# Picking from crystals of space group P1 the crystal closest to a target shear modulus

We look among 15 crystals of space group P1 for one whose shear modulus is 40.41 GPa, to within 2.00 GPa. Each candidate is calculated separately with PET-OMAD-S in UPET. The table lists the mean nearest-neighbour distance of every candidate, taken from earlier calculations.

\begin{tabular}{lr}
\hline
candidate & mean nearest-neighbour distance (Å) \\
\hline
In4B2As3P3 & 2.20 \\
GePbBi2Te5 & 2.95 \\
GaIn5As2P4 & 2.48 \\
Si5Ge7P16 & 2.28 \\
AlGaIn2S6 & 2.28 \\
Na6AsPSe4S4 & 2.45 \\
Cu2Au3Sn & 2.63 \\
Ga2CuAgSe4 & 2.39 \\
Mg4ZrSi2SnN8 & 1.91 \\
Mg4HfSi2SnN8 & 1.91 \\
Zn4Cd6Te3SeS6 & 2.46 \\
Al2GaIn3P6 & 2.40 \\
B3PC6N2 & 1.59 \\
AlAgSiTe3Se & 2.47 \\
Al5InAs3P3 & 2.40 \\
\hline
\end{tabular}

In earlier results for crystals of space group P1, mean nearest-neighbour distance and shear modulus mostly move in opposite directions: a larger mean nearest-neighbour distance, a lower shear modulus. That tells us where to look.

We start with Na6AsPSe4S4, which gives 9.13 GPa. Too low, so we go to a smaller mean nearest-neighbour distance: Si5Ge7P16 (2.28 Å), which gives 28.32 GPa. Linear estimate from the last two results: a mean nearest-neighbour distance of about 2.17 Å. The closest remaining candidate is In4B2As3P3 (2.20 Å). Result: 40.10 GPa. That fits, so the search stops with this crystal after three runs.